We seek the biaxial strain in the (001) plane at which VCoSi (half-Heusler) attains a band gap of 0.377 eV, within 0.009 eV, using PBEsol calculations in GPAW 26.7.0. Calculations are, however, available only at -3, -2, -1 and 0 %, so the answer must be drawn from these settings alone.

At 0 %, the calculation yields 0.552 eV. −1 % is taken next, because the first run, made at the outermost setting, returned a value that was too high and so left only one direction open. The value at −1 % is 0.503 eV. A linear estimate from the last two points places the target near −3.6 %, so the next run is at −3 %, the closest setting available. It gives 0.382 eV. This falls within the tolerance, and the search concludes after three runs.